To identify which of 8 crystals of space group Pmm2 has a minimum direct gap of 0.298 eV, within 0.030 eV, candidates are calculated singly with PBEsol+D3(BJ) in GPAW 26.7.0. The crystal structures had been relaxed beforehand with PBEsol.

Known values of mean atomic mass for all candidates are given below.

```
candidate,mean atomic mass (u)
BaCaPI,84
BaCaAsI,95
GaInAsP,73
AlGaAsP,51
Zn3HgTe2Se2,101
Ga8SbAs6P,73
AlInAsP,62
AlGaIn2As2P2,67
```

The choice of candidates follows a trend seen in earlier results for crystals of space group Pmm2, where a higher mean atomic mass mostly goes with a smaller minimum direct gap. The calculation for AlGaIn2As2P2, chosen first, gives a minimum direct gap of 0.665 eV. The result is too high. The next candidate, BaCaPI, has a higher mean atomic mass (84 u) and gives 0.991 eV. With BaCaPI, the result moved away from the target instead of toward it. The mean atomic mass evidently does not account for everything, and the search continues. Since the value exceeds the target, a crystal with a higher mean atomic mass is chosen next. This is Zn3HgTe2Se2, at 101 u, which gives 0.302 eV. The search ends here, since this crystal meets the target within the tolerance.